We want to know at what strain along [010] under uniaxial stress the transverse strain of ReMoSeS3 (Pmm2) comes to 0.20 %, give or take 0.02 %. To find out, we run rev-vdW-DF2 in VASP 6.6.1. Runs can only be done at the following settings: -1.6, -0.8, +0.8 and +1.6 %.

The first setting is +1.6 %, which gives -0.14 %. It helps to remember that a crystal that is stretched in one direction usually shrinks across it. Our value is too low, so +0.8 % is the next setting on the right side, and it gives -0.07 %.

A linear estimate from the last two runs points to about -2.29 %. We take -1.6 %, the closest available setting, and get 0.20 %. That is close enough to 0.20 %, and the search ends after three runs.

To keep track of what was done, the runs are summarised here in the order they were made.

| strain (%) | transverse strain (%) |
|---|---|
| 1.6 | -0.14 |
| 0.8 | -0.07 |
| -1.6 | 0.20 |